Among 15 films that contain magnesium, we look for one whose ionisation energy comes to 5.595 eV, allowing 0.080 eV either way. We calculate the ionisation energy with HSE06@PBE in GPAW 26.7.0, one crystal at a time. The crystal structures used here were relaxed beforehand with a different method, PBEsol.

For each candidate, the band gap is already known from earlier calculations. The table that follows lists them.

```
candidate           crystal structure                     film  band gap (eV)
MgZn2O3(010)                     Imm2                    9.7 Å            3.5
MgZnHgTe3(11-20)                 P3m1                    4.5 Å            2.8
Na2MgCl4(100)                    Pbam                   13.7 Å            5.3
Mg4ZnO5(100)                     C2/m                   17.2 Å            1.8
MgSiAs2(110)                    I-42d                    8.4 Å            1.5
Mg3ZnO4(010)                     C2/m                    6.0 Å            3.2
MgSiP2(010)                    Pna2_1                   12.1 Å            2.4
Mg5Zn5Se6O4(11-20)                  –   10 Å, O at the surface            2.8
MgCd2O3(11-20)                   P3m1                    6.9 Å            2.4
MgO(11-20)                   wurtzite                    8.3 Å            4.7
MgZn3O4(010)                       Cm                    6.5 Å            3.6
MgZn2Te2Se(010)                  Imm2                    8.6 Å            2.3
MgS(001)                            –  10 Å, Mg at the surface            4.0
MgCdS2(11-20)                    P3m1                    4.1 Å            3.9
MgPbSeS(11-20)                    R3m                    4.0 Å            3.3
```

Earlier calculations on films that contain magnesium show a trend that guides our choice: crystals of this kind with a larger band gap mostly have a higher ionisation energy.

We begin the search with MgCdS2(11-20). The result is 7.166 eV.

Since the value exceeds the target, the next candidate should have a smaller band gap. The calculation for Mg4ZnO5(100), whose band gap is 1.8 eV, gives 5.664 eV.

We can stop here: this crystal meets the target of 5.595 eV.